Finding the pressure that gives Ta (bcc) a chosen mean nearest-neighbour distance

For Ta (bcc), the question is which pressure brings the mean nearest-neighbour distance to 2.8232 Å within 0.0010 Å. Calculations with PBEsol in ABINIT were used to find out. For this part of the report, the only settings that could be modelled were 0, 1.5, 3 and 4.5 GPa.

A first run was made at 0 GPa, and the result is 2.8422 Å. It is known that pressure usually brings the atoms closer together. As the result up to this point was too high, this pointed towards 3 GPa, which gave 2.8291 Å. A linear estimate based on the last two runs gives about 4.4 GPa. The nearest available setting is 4.5 GPa, and there the result is 2.8228 Å. The result is within the tolerance of the target, so the search finished after three runs.